This part records a search among 11 crystals that contain aluminium for a minimum direct gap of 6.3 eV, within 0.2 eV. Each candidate was calculated on its own with HSE06@PBE in GPAW 26.7.0. I took the crystal structures as relaxed with PBE and did not relax them again. For all candidates the mean atomic mass was known beforehand, as listed here.

| candidate | structure | mean atomic mass (u) |
|---|---|---|
| NaAlH4 | I4_1/a | 9 |
| Al2InAs3 | Imm2 | 66 |
| NaAlH4 | I-4m2 | 9 |
| YAl3O6 | C2/m | 27 |
| AlGaBSb3 | C222_1 | 79 |
| LaAl2BiO6 | I-42m | 50 |
| AlGa5In2N8 | P3m1 | 45 |
| Al4As3P | I-42m | 45 |
| Al3In2As3P2 | Cm | 60 |
| AlAgO2 | R3m | 42 |
| AlBi3O6 | Cm | 75 |

For crystals that contain aluminium, the earlier data suggest a pattern: the mean atomic mass and the minimum direct gap mostly move in opposite directions. So when I needed a smaller minimum direct gap, I looked at candidates with a higher mean atomic mass.

The search began with LaAl2BiO6, which gave a minimum direct gap of 4.1 eV. To bring the value up, I turned to a crystal with a lower mean atomic mass. That was YAl3O6, at 27 u, which gave 6.2 eV. That is the crystal I was looking for: YAl3O6, with 6.2 eV, found in two runs.